Finding the biaxial strain in the (11-20) plane that gives MgTe (wurtzite) a target minimum direct gap

The question here is at which biaxial strain in the (11-20) plane the minimum direct gap of MgTe (wurtzite) reaches 2.46 eV, within 0.01 eV. We answer it with RPBE calculations in Quantum ESPRESSO. The structures used here were relaxed beforehand with PBE. Only the following settings are available for runs: 0, +0.8, +1.6 and +2.4 %.

The first run, at +1.6 %, gives 2.37 eV.

We are below the target, but one run does not give us a slope. At +0.8 %, the next run gives 2.46 eV. At +0.8 % we reach 2.46 eV, so the target is met. In all, two runs were needed.